Choosing the pressure for NaLiICl (R3m) to reach a set lattice parameter a

The target is a lattice parameter a of 4.0987 Å for NaLiICl (R3m), to within 0.0060 Å. Runs with PBE in VASP 6.6.1 at different values of the pressure are used to locate it. The calculations are restricted to the following settings: 0, 0.5, 1 and 2 GPa.

Starting at 0 GPa, we obtain 4.1571 Å. Because pressure usually shortens the lattice parameters, a result that is too high tells us which side of the range to try next. We therefore choose 0.5 GPa and obtain 4.1246 Å.

Drawing a straight line through the two most recent points gives roughly 0.90 GPa for the target. The closest setting we can use is 1 GPa, and it yields 4.0959 Å. Since this matches the target of 4.0987 Å within the tolerance, no further runs are needed.